The question for this part of the work was which of 14 crystals of space group P3m1 reaches a minimum direct gap of 1.21 eV, within 0.10 eV. We answered it with PBE calculations in CP2K, one candidate after another. The geometries entering these calculations come from an earlier relaxation with PBEsol.

The following table lists the candidates together with their mean atomic mass, known in advance.

```
candidate   mean atomic mass (u)
Al2BAs3                     48.3
Al2GaSb3                    81.5
Al5GaAs6                    54.5
CdZnS2                      60.5
Y3ScO6                      40.8
Mg3ZnO4                     25.3
Mg3Cd5O8                    47.7
Zn5PbS6                     60.5
Si3SnC4                     31.4
Mg4TeS3                     40.1
ScAlP2                      33.5
SiGe2PbO8                   42.4
Al2GaIn3N6                  46.0
Al2SbAs                     62.7
```

Since earlier work on crystals of space group P3m1 found that a higher mean atomic mass usually accompanies a smaller minimum direct gap, the candidates were chosen with this in mind.

Our starting point was Mg3Cd5O8, for which the calculation gave 0.18 eV.

Since the value lay below the target, the next candidate was ScAlP2, which has a lower mean atomic mass of 33.5 u, and its calculation returned 1.82 eV.

Following a straight line through the previous two results, we looked for a mean atomic mass near 38.8 u. The best match left was Mg4TeS3, with 40.1 u, and it gave 1.22 eV.

The calculation for Mg4TeS3 gave 1.22 eV, which satisfies the target of 1.21 eV. In total the search took three runs.